**Screening crystals of three elements by Debye temperature**

The target was a Debye temperature of 157 K, within 20 K, among 11 crystals of three elements. Calculations used MACE-MPA-0 in MACE 0.3.16, one candidate at a time. The volume per atom of each candidate was known from earlier calculations and is listed below.

```
candidate           volume per atom (Å³)
Co4Ni5Mo3 (P4/mmm)                  11.8
Ta2NbW3 (Cmm2)                      17.2
TiTaN2 (Imm2)                       10.3
Hf4Ni7Ge6 (Im-3m)                   14.5
MgCu7O8 (Pm)                        11.7
Na2AgSn (P6_3/mmc)                  26.3
Ga3In5Pt4 (P-43m)                   21.2
NbAlO4 (Cmmm)                       10.7
Cu4TeSe5 (I4/m)                     19.0
Sr3NiO4 (Pm-3m)                     15.9
Ta2CuW (P4/mmm)                     16.2
```

The search drew on earlier results for crystals of three elements, in which a larger volume per atom mostly coincided with a lower Debye temperature. The first candidate was TiTaN2, with a calculated Debye temperature of 578 K. Since the value exceeded the target, Ga3In5Pt4 was chosen for its larger volume per atom of 21.2 Å³. Its result was 163 K. This was the crystal sought, and the search for 157 K ended after two runs.